Using SIESTA with PW91, the ionisation energy was computed candidate by candidate to find which of 8 films that contain magnesium comes to 5.4 eV within 0.1 eV. Structural relaxation had been carried out separately with PBEsol, prior to the calculations reported here. From earlier calculations, the band gap is already known for every candidate. These values are collected below.

| candidate | crystal structure | film | band gap (eV) |
|---|---|---|---|
| MgGeO3(001) | C2/c | 7.6 Å | 1.87 |
| Mg4CdS5(100) | I-4m2 | 4.0 Å | 3.23 |
| MgZnCd2S4(11-20) | P3m1 | 8.0 Å | 2.49 |
| MgGeN2(100) | Pna2_1 | 11.0 Å | 1.39 |
| MgSe(11-20) | wurtzite | 6.3 Å | 3.00 |
| MgZnO2(010) | C2/m | 6.0 Å | 1.14 |
| Mg2Zn3Se2S3(11-20) | R3m | 5.9 Å | 2.98 |
| Mg3HgTe3S(11-20) | P3m1 | 8.9 Å | 2.02 |

Earlier results for films that contain magnesium show that those with a larger band gap mostly have a higher ionisation energy. This trend guided the choice of candidates. The search opens with MgGeN2(100), whose ionisation energy comes out at 4.6 eV. Since the value is below the target, the next choice is Mg3HgTe3S(11-20), whose band gap is larger at 2.02 eV. The result is 5.4 eV. This matches 5.4 eV within the tolerance, and the search ends with this crystal.